The aim here is to find the biaxial strain in the (001) plane at which the volume per atom of Ba2NbFeO6 (P4/mmm) reaches 13.27 Å³, to within 0.01 Å³. This was done with calculations using PBEsol in VASP 6.6.1. Because the available runs cover just -0.75, 0, +0.75 and +1.5 %, the question can only be answered to the resolution of these settings.

The search began with a run at 0 %, giving 13.17 Å³. It is known that stretching a crystal usually gives it more volume. As the result up to this point was too low, this pointed towards +1.5 %, which gave 13.37 Å³. A linear estimate based on the last two runs gives about +0.75 %. The nearest available setting is +0.75 %, and there the result is 13.27 Å³. This lies close enough to the target of 13.27 Å³, and the search was therefore stopped after three runs.